The search looked for a maximum zone-centre phonon frequency without LO shift of 688 cm⁻¹, within 20 cm⁻¹, among 10 crystals that contain titanium. Each candidate was calculated in turn in UPET 0.3.1 at the PET-OMat-S level. For all candidates, the mean atomic mass was known beforehand:

```json
[
  {"candidate": "TiCoNiRu (F-43m)", "mean atomic mass (u)": 67},
  {"candidate": "ZrTiVSi6 (P2)", "mean atomic mass (u)": 40},
  {"candidate": "Ti6CrGeC4 (P-6m2)", "mean atomic mass (u)": 38},
  {"candidate": "HfTiSi4 (F222)", "mean atomic mass (u)": 56},
  {"candidate": "HfTiS4 (P2_1/m)", "mean atomic mass (u)": 59},
  {"candidate": "TiIrSi2 (Pmc2_1)", "mean atomic mass (u)": 74},
  {"candidate": "Ti4Ir7Ge6 (Im-3m)", "mean atomic mass (u)": 116},
  {"candidate": "BaTiAg2S4 (I222)", "mean atomic mass (u)": 66},
  {"candidate": "LiTiC2O6 (R32)", "mean atomic mass (u)": 17},
  {"candidate": "TiTaW2Si4 (Pmm2)", "mean atomic mass (u)": 89}
]
```

For crystals that contain titanium, earlier results indicated that the maximum zone-centre phonon frequency without LO shift was mostly lower where the mean atomic mass was higher. This rule guided the search.

1. The first candidate was TiCoNiRu, whose maximum zone-centre phonon frequency without LO shift came out as 228 cm⁻¹.
2. To raise the value, LiTiC2O6 was calculated next, its mean atomic mass being 17 u and thus lower. The result was 1374 cm⁻¹.
3. Drawing a straight line through the previous two results pointed to a mean atomic mass of about 47 u. Among those left, ZrTiVSi6 (40 u) was closest. Its result was 395 cm⁻¹.
4. The straight line through the last two points reached the target at a mean atomic mass near 33 u. The next candidate was therefore Ti6CrGeC4, whose mean atomic mass is 38 u. It gave 666 cm⁻¹.

The search stopped at this point. Its guiding rule, applied to the results obtained so far, pointed to a mean atomic mass between 17 u and 38 u. No untried candidate had a mean atomic mass in that interval. The nearest value found was 666 cm⁻¹, for Ti6CrGeC4.